For ZrC (rock salt), I searched for the share of C replaced by N that brings the volume per atom to 12.49 Å³ ± 0.05 Å³. All runs used LDA in Quantum ESPRESSO. The available settings are limited to 0, 25, 50, 75 and 100 %, and I have no runs at any other value.

I started at 25 % and obtained 12.27 Å³. With the value too low and only one run done, I chose 75 % as a probe. It gave 11.81 Å³. The linear estimate from the two latest runs is 1 %. Taking the nearest setting, 0 %, I obtained 12.50 Å³. The result lies within the tolerance of the target, so no further runs are needed.